Adjusting the biaxial strain in the (0001) plane to set the strain normal to the plane of InCoCu (P3m1)

At which biaxial strain in the (0001) plane does the strain normal to the plane of InCoCu (P3m1) reach −0.686 %, within 0.070 %? We answer this with LDA calculations in VASP 6.6.1. The calculations are limited to a fixed set of settings, namely -1, -0.5, +0.5 and +1 %.

The search begins at −1 %, with a result of 0.732 %. It is well established that a crystal that is stretched in a plane usually gets thinner across it. With the current value too high, the sensible next choice is +0.5 %, and it yields −0.321 %.

A linear estimate through the two most recent results points to about +1.02 %. At +1 %, the nearest setting available, we get −0.642 %. This is close enough to the target of −0.686 %, within the tolerance, and the search ends after three runs.